The volume per atom of WS3 (P4/ncc) is to be brought to 24.311 Å³, within 0.020 Å³, by adjusting the share of W replaced by Mo. All runs use rev-vdW-DF2 in CP2K. Results can be obtained at 0, 25, 50, 75 and 100 %. Intermediate or additional settings are not available.

Starting at 50 %, the value obtained is 24.228 Å³. The value falls short of the target, and one run alone does not indicate the direction of change. A second run at 0 % yields 24.392 Å³. From the last two runs, a linear estimate puts the target at approximately 25 %. The nearest setting that can be used is 25 %, which gives 24.301 Å³. This lies within the tolerance, and the search ends here.